## Ni3W4 (Fmm2): steering its lattice parameter a with the share of W replaced by Mn

For Ni3W4 (Fmm2), the goal is a lattice parameter a of 3.4513 Å, with a tolerance of 0.0200 Å. The setting to vary is the share of W replaced by Mn, and each run is a PBE calculation in the unnamed code. The available runs cover 0, 6.25, 12.5 and 25 % and nothing in between.

Starting from 6.25 %, the calculation gives 3.3991 Å. To see which way the value moves after a first result that is too low, we add a run at 12.5 % and obtain 3.4488 Å. The value meets the target of 3.4513 Å within the tolerance. The search is complete after two runs.